## Looking through crystals of space group R3m to match a required band gap

Among 12 crystals of space group R3m, the aim was to find one with a band gap of 0.491 eV, within 0.060 eV. Each candidate was calculated separately with PW91 in SIESTA. The crystal structures used here had been relaxed beforehand with PBE. The mean atomic mass of each candidate was already known and is listed in the following table.

\begin{tabular}{lr}
\hline
candidate & mean atomic mass (u) \\
\hline
AlInP2 & 50.94 \\
Al2SbP & 51.67 \\
Zn5SeS4 & 53.41 \\
AlInCdO4 & 45.46 \\
GaInP2 & 61.62 \\
CdSnBiP & 117.77 \\
Cu4SnAs10 & 74.81 \\
Mn2CoNiSb2 & 78.50 \\
ZrTi2MoN4 & 42.37 \\
Al3GaInN5 & 33.55 \\
Al2AsP & 39.96 \\
Al2SbAs & 62.66 \\
\hline
\end{tabular}

The choice was guided by earlier results for crystals of space group R3m, in which a higher mean atomic mass was mostly found together with a smaller band gap.

The first candidate was Mn2CoNiSb2, with a calculated band gap of 0.000 eV. This was too low, so a crystal with a lower mean atomic mass was chosen next: GaInP2, whose mean atomic mass was 61.62 u. It gave 0.589 eV. The last two results, joined by a straight line, pointed to a mean atomic mass of about 64.43 u. The next candidate was therefore Al2SbAs, with 62.66 u, and it gave 0.473 eV. The result was within the tolerance, so this crystal was the one looked for.